### Which of the crystals of space group R-3m reaches the wanted isotopically pure lattice thermal conductivity at 300 K

Out of 12 crystals of space group R-3m, one with an isotopically pure lattice thermal conductivity at 300 K of 108.87 W/(m K) is sought, within 3.00 W/(m K). Each candidate is calculated in turn with PET-MAD-S 1.6 in UPET. The known mean atomic masses of the candidates are listed below.

```
candidate	mean atomic mass (u)
SiGe	50
ScInN2	47
Sr2BrN	67
ScAl2InN4	34
ZnSiN2	30
ScGa2InN4	44
TlBiS2	119
B	11
Ge3Sn3N8	49
HfGe5N8	47
RbTlO2	80
Sc3AlN4	27
```

Among crystals of space group R-3m, a higher mean atomic mass mostly goes with a lower isotopically pure lattice thermal conductivity at 300 K, according to earlier results. The search uses this as a guide.

The first candidate is ZnSiN2. Its isotopically pure lattice thermal conductivity at 300 K comes out as 11.41 W/(m K). The result is below the target. A crystal with a lower mean atomic mass is next, B at 11 u, and it gives 109.79 W/(m K). This crystal is the one that was looked for, and the search ends after two runs.